A wanted net spin moment per atom sought among crystals that contain manganese

The search concerns 17 crystals that contain manganese, of which one with a net spin moment per atom of 2.09 μB (within 0.06 μB) is wanted. Each net spin moment per atom is calculated separately with PBE in CP2K. Structures relaxed previously with PBEsol were used for these calculations.

Earlier calculations give the following values of the density of states near the Fermi level for the candidates.

```
candidate,DOS within 0.2 eV of the Fermi level (states/eV per atom)
MnFe2PtGe2 (P3m1),0.62
MnGa2Fe (P4/mmm),0.69
MnFeB8 (P2/m),0.18
LaMnAs (P4/nmm),0.67
MnCrB8 (P2/m),0.15
MnGe (P2_13),0.40
Mn3Ni2Pt3 (P4mm),0.89
Mn3AlPt4 (Im-3m),0.52
LaMnO3 (cubic perovskite),0.21
Mn3MoGe4 (R3),0.55
VMnCS (P3m1),0.64
MnAg3 (Pmm2),0.48
MnFe2NiB4 (Pm),0.39
MnFeCo (I4mm),1.06
MnCrGeP (P3m1),0.80
MnFePt6 (P4/mmm),0.74
TaMnB2 (Amm2),0.46
```

For crystals that contain manganese, a higher density of states near the Fermi level has mostly been found together with a larger net spin moment per atom. The next candidate is chosen on this basis.

A net spin moment per atom of 0.36 μB is obtained for the first candidate, LaMnAs. Too low a value is obtained, so the search moves to a higher density of states near the Fermi level. For MnFeCo, with 1.06 states/eV per atom, the result is 2.09 μB. The target value of 2.09 μB is reached with this crystal, after two runs in total.